# Finding the pressure that gives GaInO3 (P6_3/mmc) a wanted band gap

Using PBEsol in VASP, the band gap of GaInO3 (P6_3/mmc) is calculated at several values of the pressure until it comes to 1.83 eV, within 0.02 eV. Only the following settings can be run: 0, 3, 6 and 9 GPa.

Run 1 is at 0 GPa. It gives 1.49 eV. Next run: 3 GPa, which gives 1.61 eV. It was chosen because the first run used a setting at one end of the range and gave too low a value, so all remaining candidates lie on one side. From the last two results, a straight line meets the target at roughly 8.5 GPa. The run at 9 GPa, the closest available, gives 1.83 eV. The result falls within the tolerance. No further runs are needed.